Finding the share of Ba replaced by Sr at which BaSnO3 (cubic perovskite) reaches a target mean nearest-neighbour distance

Exercise: at which share of Ba replaced by Sr does the mean nearest-neighbour distance of BaSnO3 (cubic perovskite) reach 2.2073 Å, within 0.0020 Å? Calculations with rigid-ion Morse in LAMMPS answer this. The available settings are limited to 0, 33.3, 66.7 and 100 %.

A first run at 33.3 % yields 2.2209 Å.

One run above the target fixes no direction, so a second is made at 100 %, giving 2.2025 Å.

The results at 33.3 % and 100 % bracket the target. The next run is at 66.7 %, in between, and gives 2.2079 Å.

This meets the target: at 66.7 % the value is 2.2079 Å, after three runs.

The complete sequence of runs is given in the table that follows.

```
share replaced (%)  mean nearest-neighbour distance (Å)
33.3                                             2.2209
100                                              2.2025
66.7                                             2.2079
```